This page tracks a search for the strain along [110] under uniaxial stress that brings the transverse strain of AlAs (zinc blende) to 0.40 % within 0.08 %, with each run done in VASP at the PBEsol level. The settings open to us are -3, -1.5, +1.5 and +3 %, and no runs are possible in between.

At +3 %, the first calculation yields -0.79 %.

Our current value is too low. Physics points the way here: a crystal that is stretched in one direction usually shrinks across it. Following that, we moved to +1.5 % and obtained -0.39 %.

From a straight line through the previous two points, the target should lie at roughly -1.5 %. Running at the nearest setting, -1.5 %, gives 0.38 %.

This meets the tolerance, and the search is finished.